The task is to find which of 13 films that contain zinc has a surface energy of 0.40 J/m², within 0.03 J/m². The surface energy is calculated for one candidate at a time, with PBE in VASP 6.6.1. Earlier calculations give the mean nearest-neighbour distance of each candidate. The table lists them.

```
candidate          crystal structure    film  mean nearest-neighbour distance (Å)
ZnCd2SeS2(010)                  Imm2   4.1 Å                               2.4095
MgZn3Te2S2(11-20)               P3m1  10.4 Å                               2.4503
ZnSe(11-20)                 wurtzite   6.1 Å                               2.4261
ZnS(10-10)                  wurtzite  16.7 Å                               2.3208
Zn3SO2(100)                     Imm2   5.2 Å                               1.9868
Zn2GaNi3(110)                 P4/mmm   5.9 Å                               2.4507
ZnAs(010)                       Pbca   7.3 Å                               2.4638
Zn5SeS4(11-20)                   R3m   7.8 Å                               2.3127
Zn3Si2GeN6(10-10)               P31m  14.0 Å                               1.7979
ZnP2O6(001)                     C2/c   9.5 Å                               1.5770
ZnHg2Te3(010)                   Imm2  13.8 Å                               2.7335
Zn2Cd3TeSe4(010)                  Cm   4.3 Å                               2.5122
Zn2SnO4(010)                    Pbam   4.9 Å                               1.9480
```

Earlier results for films that contain zinc show a trend. Those with a larger mean nearest-neighbour distance mostly have a lower surface energy. This guides the choice. The rule applies only to films that contain zinc.

1. The search starts with Zn3Si2GeN6(10-10). The result is 0.99 J/m².
2. That is too high. The next candidate has a larger mean nearest-neighbour distance. It is ZnS(10-10), with a mean nearest-neighbour distance of 2.3208 Å. It gives 0.38 J/m².

It matches the target of 0.40 J/m². The search stops after two runs.